The task is to find, among 8 crystals of space group P2 that contain selenium, one whose band gap is 0.63 eV, within 0.03 eV. Candidates are calculated one after another with PBE in VASP 6.6.1.

The table below lists the volume per atom for each candidate, taken from earlier calculations.

```
candidate   volume per atom (Å³)
HfTi2VSe8                   24.6
AlCuMo2Se8                  20.7
Te5Se                       34.0
TiSiSe4                     37.0
TaVTe4Se4                   26.1
HfSiGeSe6                   38.3
SiSnSe4                     30.1
ZrHfGe2Se8                  30.3
```

The choice is guided by earlier results for crystals of space group P2 that contain selenium, where a larger volume per atom mostly went along with a larger band gap.

1. The calculation for AlCuMo2Se8, our first candidate, gives a band gap of 0.00 eV.
2. The result is below the target, which points to a crystal with a larger volume per atom. For ZrHfGe2Se8, with a volume per atom of 30.3 Å³, the value obtained is 0.62 eV.

The value is within the tolerance, so the search ends with this crystal after two runs.